Find the strain along [1-100] under uniaxial stress at which VInP2Br2 (P-6m2) has a volume per atom of 21.849 Å³, within 0.010 Å³. The runs use LDA in SIESTA. Runs are possible only at -3, -2, -1 and 0 %.

The first run, at -2 %, gives 21.687 Å³. With the value too low and given that stretching a crystal usually gives it more volume, the search moves to -1 %. Result: 21.765 Å³. Drawing a straight line through the last two points puts the target near +0.1 %. We run the nearest setting, 0 %, and get 21.843 Å³. This is within the tolerance, and the search stops here, after three runs.